**Search for a target formation energy among crystals of three elements**

Calculations with PBEsol in VASP were used to find which of 13 crystals of three elements has a formation energy of -1.1847 eV/atom, within 0.1000 eV/atom. We calculated one candidate at a time.

The table below gives the known mean atomic mass for each candidate.

```
candidate           mean atomic mass (u)
Hf4CN (I-4m2)                        123
Ni2CuPt (P3m1)                        94
ZnCrSi (C2)                           48
Mn2Co3Pd (P3m1)                       66
BaPdS3 (P6_3/mmc)                     68
NbSb2O6 (Pbca)                        48
Sr3Rh2O7 (I4/mmm)                     48
Al3BiO6 (Pm)                          39
Na5Sr2Bi3 (I4/mmm)                    92
ZrSi3O8 (Pm)                          25
Zr3C2N (P6_322)                       52
Sr3Mo2O7 (I4/mmm)                     47
SrSnO3 (P4/mbm)                       51
```

In earlier results for crystals of three elements, crystals whose mean atomic mass is higher mostly have a higher formation energy. We rely on this trend when selecting candidates.

BaPdS3 was calculated first and gave a formation energy of -0.9896 eV/atom. Since the value was above the target, we chose a crystal with a lower mean atomic mass. The choice was Mn2Co3Pd, at 66 u, which gave 0.1068 eV/atom. Contrary to the rule of thumb, Mn2Co3Pd moved the result away from the target. Factors other than the mean atomic mass must also play a part. With the result above the target, we turned to Al3BiO6, whose mean atomic mass of 39 u is lower. It yielded -2.4407 eV/atom. The last two results define a straight line that reaches the target at a mean atomic mass of about 52 u. The nearest remaining candidate, Zr3C2N with 52 u, gave -1.1341 eV/atom. It is therefore the crystal that was looked for. The search required four runs.